I looked for the strain along [0001] under uniaxial stress that brings the volume per atom of InP (wurtzite) to 26.16 Å³, within 0.02 Å³, using Vashishta in LAMMPS. The calculations can only be done at 0, +1.5, +3 and +4.5 %. Any answer has to come from that set.

I started at 0 % and got 25.84 Å³. The current value is too low, and stretching a crystal usually gives it more volume. That makes +3 % the sensible next step. It gave 26.15 Å³. That's within the tolerance, so the search is done.